**Density as a criterion for choosing among crystals that contain phosphorus**

The question considered here is which of 11 crystals that contain phosphorus has a density of 3.17 g/cm³, within 0.20 g/cm³. The density is calculated for one candidate at a time with MACE-MPA-0 in MACE 0.3.16. The candidates, together with their known mean atomic mass, are as follows:

```
candidate    structure  mean atomic mass (u)
AlGa2As2P         Imm2                 57.87
B2PN            P4/mmm                 16.65
FePO4             Cmcm                 25.14
Co2P              Pnma                 49.61
BaNaP6              Cm                 43.27
Ta2AsP            Imm2                116.95
Ga2In3As2P3        R3m                 72.67
Al5Sb2As2P          Cm                 55.92
Sc2InP3          P-6m2                 49.61
V2MnCoP2           R3m                 46.28
Al4AsPS3         P-6m2                 34.44
```

Earlier results for crystals that contain phosphorus show that those with a higher mean atomic mass mostly have a higher density. This guides the choice of candidates.

The search begins with Ga2In3As2P3. Its density is calculated to be 4.72 g/cm³. This is too high, so a crystal with a lower mean atomic mass is taken next: AlGa2As2P, whose mean atomic mass is 57.87 u. It gives 4.26 g/cm³. Drawing a straight line through the last two points, one expects the target at a mean atomic mass of roughly 22.80 u. FePO4, with 25.14 u, lies nearest to this and yields 3.70 g/cm³. Being too high, this result points to a crystal with a lower mean atomic mass. The choice falls on B2PN (16.65 u), which yields 3.20 g/cm³. Since this result is within the tolerance, the crystal in question is the one looked for.